# Ga3InSbN3 (Pmm2): matching a target mean nearest-neighbour distance by adjusting the strain along [100] under uniaxial stress

Our aim is a mean nearest-neighbour distance of 2.1357 Å for Ga3InSbN3 (Pmm2), within 0.0005 Å. The setting to vary is the strain along [100] under uniaxial stress, and each run is a MACE-MPA-0 calculation in MACE. Runs can be done at -0.8, 0, +0.8 and +1.6 %, but not at any setting in between or beyond.

Our starting point is 0 %, which gives 2.1313 Å.

The current result is too low. Given that stretching a crystal usually moves its atoms apart, the setting +0.8 % is the sensible next step, and it yields 2.1343 Å.

The direction was right, but the step fell short. Continuing to +1.6 % gives 2.1367 Å.

None of the available settings works. The target of 2.1357 Å falls between the results for the neighbours +0.8 % and +1.6 %, and both miss by more than the tolerance. Of the two, +1.6 % comes closest with 2.1367 Å. A straight line between the results suggests about +1.27 %.